Using UPET with PET-OMAD-S, we looked for the share of P replaced by N at which BP (zinc blende) attains a Debye temperature of 1333.39 K, accepting results within 40.00 K. Runs are available at 0, 33.3, 66.7 and 100 % and at no other settings.

At 33.3 %, the starting point, the result is 1127.31 K. That falls short of the target. To find out which way the setting should move, we ran a second calculation at 66.7 %, which gives 1338.71 K.

This is close enough to 1333.39 K to satisfy the tolerance, and the search stops at this point. An interpolation between the runs places a value of exactly 1333.39 K at roughly 65.9 %.